Among 13 crystals of space group P-4m2, the task is to identify a crystal whose elastic constant C33 equals 102.7 GPa within 5.0 GPa. Each candidate in turn is calculated with PET-MAD-S 1.6 in UPET. The volume per atom of each candidate, known from earlier calculations, is listed in the table below.

```
candidate    volume per atom (Å³)
Al3Ga3Cu2                   14.76
GaInAs2                     25.57
ZrSnSe4                     25.74
Hg2PbP2                     23.63
GaInBiAs                    30.15
Zr2CuAuSi4                  16.34
Al3Ga3Cd2                   18.16
Ca3Hf3Ge2C2                 19.50
Si3Sn                       23.48
Ga2AsP                      21.50
Zn2PbP2                     19.84
Y3AgAs2Te2                  31.46
Ca2CdSe2F2                  20.05
```

Among crystals of space group P-4m2, earlier results show that those with a larger volume per atom mostly have a lower elastic constant C33. This trend guided the choice of candidates.

1. The search begins with Ga2AsP, for which the calculation gives 110.6 GPa.
2. As this is above the target, the next candidate is Si3Sn, whose volume per atom of 23.48 Å³ is larger. Its calculation yields 114.2 GPa.
3. The result for Si3Sn moved away from the target, contrary to the rule of thumb, which shows that the volume per atom is not the only factor. The search nevertheless continues. Since the result lies above the target, the next candidate should have a larger volume per atom. This is GaInAs2, with 25.57 Å³, and its calculation gives 88.2 GPa.
4. A straight line through the last two results puts the target at a volume per atom of about 24.40 Å³. Of the remaining candidates, Hg2PbP2 comes nearest, with 23.63 Å³, and it gives 99.5 GPa.

The result agrees with the target of 102.7 GPa within the tolerance, and the search among the crystals ends here.